Our target is a mean nearest-neighbour distance of 2.99 Å, within 0.05 Å, among 14 crystals that contain barium. The mean nearest-neighbour distance is calculated one crystal at a time with LDA in GPAW 26.7.0. The table below gives the mean atomic mass of each candidate, which is known beforehand.

| candidate | structure | mean atomic mass (u) |
|---|---|---|
| BaZn2Si2 | I4/mmm | 64.85 |
| BaCu2Se2 | I4/mmm | 84.47 |
| BaScGeH | P-6m2 | 63.98 |
| BaAgAs | P-6m2 | 106.71 |
| BaAl4 | I4/mmm | 49.05 |
| BaMg2Bi2 | P-3m1 | 120.78 |
| Ba3Si2 | P4_32_12 | 93.63 |
| BaFe2P2 | I4/mmm | 62.19 |
| BaTiO3 | Amm2 | 46.64 |
| Ba2Hg | I4/mmm | 158.42 |
| Ba2TaGaO6 | Fm-3m | 62.13 |
| BaTe | rock salt | 132.47 |
| CsBa2PI2 | P-6m2 | 115.39 |
| BaI2 | Pnma | 130.38 |

We can use a trend from earlier results. For crystals that contain barium, the mean nearest-neighbour distance is mostly larger where the mean atomic mass is higher.

The first candidate is BaCu2Se2, and its mean nearest-neighbour distance comes out as 2.62 Å. The value is too low. Going to a higher mean atomic mass, the next candidate is CsBa2PI2 at 115.39 u, giving 3.39 Å. Going by a straight line through the last two points, a mean atomic mass of about 99.33 u should hit the target. The nearest candidate left is Ba3Si2 (93.63 u), giving 2.96 Å. That matches 2.99 Å within the tolerance, so this crystal is our answer.